Using PBEsol in VASP 6.6.1, we look for the biaxial strain in the (11-20) plane at which the in-plane stress of Hf2VN3 (P-3m1) equals 4.32 GPa to within 1.00 GPa. Keep in mind that calculations can be run only at -2.4, -1.2, +1.2 and +2.4 %, so the answer has to be one of these settings.

Our starting point is +2.4 %, which gives 10.23 GPa.

The result so far is too high, and more stretching needs more tensile stress. On that basis the search continues with +1.2 %, which returns 4.98 GPa. This meets the target of 4.32 GPa within the tolerance, so no further runs are needed.